This section finds the biaxial strain in the (0001) plane that gives Nb5C2N3 (R-3m) a volume per atom of 10.59 Å³. The tolerance is 0.02 Å³. PBEsol calculations in VASP are used. Runs are possible only at -1.2, 0, +1.2 and +2.4 %.

At +1.2 %, the first run gives 10.86 Å³. The last result is too high, and stretching a crystal usually gives it more volume. The next setting is -1.2 %. It yields 10.60 Å³. This is within the tolerance, so the search ends.